The question was at which biaxial strain in the (0001) plane the strain normal to the plane of Al4In2PN5 (P3m1) comes to 0.34 %, within 0.07 %. We answered it with PET-MAD-S 1.6 calculations in UPET 0.3.1. The calculations are limited to -1, -0.5, +0.5 and +1 %.

The initial run at +1 % resulted in −0.67 %.

So far the result is too low. It is known that a crystal that is stretched in a plane usually gets thinner across it. The search therefore moves to −0.5 %. There the value is 0.33 %. This lies within the tolerance of the target value. No further runs are needed.